Task: among 12 crystals that contain antimony, identify one whose Fermi velocity is 3.39 ×10⁵ m/s to within 0.20 ×10⁵ m/s. The Fermi velocity is obtained with PBE+D3(BJ) calculations in GPAW, one crystal at a time. The crystal structures had previously been relaxed with PBEsol.

The mean atomic mass, already known for each candidate, is listed below.

```
candidate              mean atomic mass (u)
Ca2InSb (Amm2)                        79.18
MgAgSb (half-Heusler)                 84.64
BeGeSb2 (P3m1)                        81.29
ZnSnSb2 (P-4m2)                      106.90
Ca2AlSb (Amm2)                        57.22
CuSbTe2 (R-3m)                       110.13
Ca2GaSb (Amm2)                        67.91
Ag3Sb (Pmm2)                         111.34
CuSbSe2 (R-3m)                        85.81
AuSbAsI (R3m)                        130.14
CdSnBiSb (R3m)                       140.47
InSb (I-4m2)                         118.29
```

We are guided by earlier results for crystals that contain antimony: where the mean atomic mass is higher, the Fermi velocity is mostly higher as well. The calculation for Ag3Sb, taken first, gives 9.23 ×10⁵ m/s. Too high, so Ca2AlSb is tried next, with its lower mean atomic mass of 57.22 u. Result: 3.26 ×10⁵ m/s. This crystal therefore meets the requirement, which ends the search.